Matching a target volume per atom among crystals that contain thulium

We search 11 crystals that contain thulium for one with a volume per atom of 15.1 Å³ within 0.4 Å³, calculating the volume per atom with PBE in VASP for one candidate at a time. We list the known mean atomic mass of all candidates below.

```
candidate      structure  mean atomic mass (u)
TmFeBC              P4_1                    62
TmFe5Ge             Pnma                    74
Tm2In8Co          P4/mmm                   120
TmGa4Fe             Cmcm                    84
Tm3Co6Sn5           Immm                   104
TmFe6Si6            Cmcm                    52
Tm2In4NiAu4       P4/mmm                   149
TmCoAs          P6_3/mmc                   101
Tm2V17B2            C2/m                    58
Tm3Mn8In        P6_3/mmc                    88
LaTm4Fe10Si10     I4/mmm                    66
```

For crystals that contain thulium, earlier results link a higher mean atomic mass to a larger volume per atom in most cases, which directs the search. A first calculation for Tm2In8Co gives 23.2 Å³. To bring the value down, we select TmFe6Si6, whose mean atomic mass of 52 u is lower, and obtain 12.5 Å³. A linear estimate from the last two points suggests a mean atomic mass near 69 u. The closest remaining candidate is LaTm4Fe10Si10, at 66 u, giving 15.0 Å³. This crystal meets the requirement, and no further candidates need checking.